### Adjusting biaxial strain in the (10-10) plane to set the volume per atom of BN (wurtzite)

Calculations with PET-OMat-S in UPET 0.3.1 were used to find the biaxial strain in the (10-10) plane at which the volume per atom of BN (wurtzite) came to 6.139 Å³, to within 0.010 Å³. Runs were available for -0.8, 0, +0.8 and +1.6 %, and only for these.

Starting at 0 %, the calculation returned 5.964 Å³. It is known that stretching a crystal usually gives it more volume. With the value too low, +1.6 % was chosen next and gave 6.138 Å³. Since this met the target within the tolerance, the search was complete after two runs.